We search for the share of O replaced by Se that brings the transverse speed of sound of BaO (rock salt) to 2.419 km/s. The tolerance is 0.020 km/s. All runs use PBEsol in Quantum ESPRESSO 7.5. The settings available for runs are 0, 25, 50, 75 and 100 %, and no others.

At 50 %, the first run yields 2.311 km/s. The value is too low. With one point the direction is unclear. At 25 %, the second run gives 2.420 km/s. This is within the tolerance of the target, 2.419 km/s. The search ends here, after two runs.